### Tuning of Si3Ge4Sn3 (Cm) toward a target lattice parameter a by means of the share of Si replaced by C

The aim is to identify the share of Si replaced by C for which the lattice parameter a of Si3Ge4Sn3 (Cm) equals 13.26 Å to within 0.04 Å. This is addressed by calculations with MACE at the MACE-MPA-0 level. The set of settings for which runs are possible is limited to 0, 33.3, 66.7 and 100 %.

A first run at 0 % gives 13.76 Å.

With the first run placed at the extreme setting and its value too high, all remaining candidates lay on one side. Of these, 33.3 % was calculated next and yielded 13.27 Å. Since the deviation from 13.26 Å is within the tolerance, this setting was accepted and the search was terminated after two runs.